### Searching crystals that contain arsenic for a wanted maximum atomic spin moment

To find which of 9 crystals that contain arsenic comes within 0.1 μB of a maximum atomic spin moment of 3.6 μB, I ran PW91 in SIESTA for one candidate at a time. Before these calculations, the structures were relaxed with PBEsol, a different method.

For each candidate, the density of states near the Fermi level is known from previous calculations:

```
candidate	DOS within 0.2 eV of the Fermi level (states/eV per atom)
CsFe2As2 (I4/mmm)	0.774
BaCoPtAs2 (I-4m2)	0.681
Mn2Cu2PbAs (P4mm)	0.421
Zn3CrAs2Cl2 (Cmm2)	0.227
Mn2Cu2SbAs (P4mm)	0.579
Mn2Cu2BiAs (P4mm)	0.535
Fe2Ni2AsP (R-3m)	1.019
Mn2Cu2AsP (P4mm)	0.632
BaCo2As2 (I4/mmm)	0.909
```

The choice of candidates rests on earlier results for crystals that contain arsenic: those with a higher density of states near the Fermi level mostly have a smaller maximum atomic spin moment.

The first candidate is BaCo2As2, with a maximum atomic spin moment of 0.2 μB. Below the target. Mn2Cu2PbAs has a lower density of states near the Fermi level, 0.421 states/eV per atom, and gives 3.8 μB. A straight line through the last two results puts the target at a density of states near the Fermi level of about 0.448 states/eV per atom. Of those left, Mn2Cu2BiAs comes nearest (0.535 states/eV per atom), and it gives 3.8 μB. That is too high, so the next candidate has a higher density of states near the Fermi level: Mn2Cu2SbAs, at 0.579 states/eV per atom. It gives 3.7 μB. This is the crystal I was looking for, so the search ends here.